To find which of 8 crystals of space group P3m1 has a band gap of 1.1 eV within 0.1 eV, calculations with PW91 in Elk were carried out candidate by candidate. Before the present calculations, all structures had been relaxed using PBE.

Known values of mean atomic mass for the candidates are given in the table.

```
candidate	mean atomic mass (u)
GaAlP2	39.7
AlInP2	50.9
AlBP2	24.9
Al2GaP3	36.1
Al2GaAs2P	50.8
Al2GaSbAs2	65.9
In2SbAs	106.6
Al2GaSb3	81.5
```

In the search, use was made of the tendency, seen in earlier results for crystals of space group P3m1, of a higher mean atomic mass to go mostly with a smaller band gap. For GaAlP2, the first candidate, the calculation gave 1.5 eV. This result is too high, so a candidate with a higher mean atomic mass was taken next: Al2GaAs2P, with a mean atomic mass of 50.8 u. It gave 1.2 eV. The search was accordingly concluded, this crystal being the one that was looked for.